### Finding the biaxial strain in the (001) plane that gives SrH2 (Pnma) the wanted static permittivity

We looked for the biaxial strain in the (001) plane at which the static permittivity of SrH2 (Pnma) comes to 10.1, give or take 0.1. All runs were done with PBE in VASP. We only have calculations at -3.6, -2.4, -1.2 and 0 %, so those are the settings to choose from.

Starting at 0 %, we get 10.8. An extreme setting was tried first. The value there is too high. Only one direction is left open. Setting -1.2 % is run next. It yields 10.4. A straight line through the last two runs reaches the target at about -2.1 %. The nearest available setting is -2.4 %, which gives 10.1. It is within the tolerance, so the search is done after three runs.

All runs mentioned so far are collected below, in the order they were carried out.

<table>
<tr><th>strain (%)</th><th>static relative permittivity</th></tr>
<tr><td>0</td><td>10.8</td></tr>
<tr><td>-1.2</td><td>10.4</td></tr>
<tr><td>-2.4</td><td>10.1</td></tr>
</table>